This search concerns Ge11Sn5 (Pm). We want its lattice parameter b to come to 3.99 Å, within 0.01 Å, by choosing the share of Sn replaced by Si. Each setting is calculated with r2SCAN in GPAW. The runs are limited to 0, 40, 60, 80 and 100 %.

We begin with 60 %. This gives 4.05 Å. We are above the target. With one run, the trend is unknown. The next run is at 80 % and gives 4.01 Å. The step went in the right direction. It was not large enough. At 100 % we get 3.96 Å. No setting meets the tolerance. The neighbouring settings 80 % and 100 % bracket the target of 3.99 Å. The closest result comes from 80 % and is 4.01 Å. A straight line between the two results gives about 88 % for the target.